Here the question is which of 11 crystals that contain hafnium gives a longitudinal speed of sound of 4.16 km/s. A deviation of 0.05 km/s is allowed. The longitudinal speed of sound is calculated candidate by candidate, using MACE-MPA-0+D3(BJ) in MACE. Each candidate comes with a known mean atomic mass. The values are listed here.

```json
[
  {"candidate": "Mg2ZrHfTi2O10 (Cm)", "mean atomic mass (u)": 35.9},
  {"candidate": "HfSnO4 (Pmn2_1)", "mean atomic mass (u)": 60.2},
  {"candidate": "HfMnIrGe (F-43m)", "mean atomic mass (u)": 124.6},
  {"candidate": "Sr2HfPbO6 (Fm-3m)", "mean atomic mass (u)": 65.7},
  {"candidate": "Ba2Sr2Zr3HfO12 (P-1)", "mean atomic mass (u)": 54.7},
  {"candidate": "Hf2TiVO8 (Cm)", "mean atomic mass (u)": 48.6},
  {"candidate": "Sc2HfSiO7 (Cm)", "mean atomic mass (u)": 37.1},
  {"candidate": "ScHf2AlO7 (C2)", "mean atomic mass (u)": 49.2},
  {"candidate": "HfSiO4 (Pmn2_1)", "mean atomic mass (u)": 45.1},
  {"candidate": "Ba3Hf2SnO9 (P4/mmm)", "mean atomic mass (u)": 68.8},
  {"candidate": "HfGe5N4O6 (Cm)", "mean atomic mass (u)": 43.4}
]
```

The choice is guided by earlier results. In crystals that contain hafnium, the mean atomic mass and the longitudinal speed of sound mostly move in opposite directions. A higher mean atomic mass points to a lower longitudinal speed of sound.

Start with Ba3Hf2SnO9. The calculation gives 6.00 km/s. That is too high. So the next crystal should have a higher mean atomic mass. The choice is HfMnIrGe, with a mean atomic mass of 124.6 u. It gives 4.13 km/s. That is close enough to 4.16 km/s. So this crystal is the answer. It took two runs.